### Finding a match for a given volume per atom in crystals of space group P2_1/c

Search among 9 crystals of space group P2_1/c for a volume per atom of 23.3 Å³, tolerance 0.4 Å³. Method: PET-MAD-S 1.6 in UPET 0.3.1, one candidate per run.

Known mean atomic mass for all candidates:

| candidate | mean atomic mass (u) |
|---|---|
| Ag2Te | 114.45 |
| HfWO4 | 71.05 |
| NbNO | 40.97 |
| LaAs2 | 96.25 |
| ZrHfO4 | 55.62 |
| FeAsS | 54.28 |
| Al9Ir2 | 57.03 |
| CoAuSe4 | 95.30 |
| CdP4 | 47.26 |

Guide for the choice: among crystals of space group P2_1/c, a higher mean atomic mass has mostly come with a larger volume per atom in earlier results.

Run 1 is CoAuSe4. The volume per atom comes out at 19.5 Å³. Too low. We choose Ag2Te, with a higher mean atomic mass of 114.45 u. It gives 23.1 Å³. At 23.1 Å³, Ag2Te is close enough to 23.3 Å³. The search ends after two runs.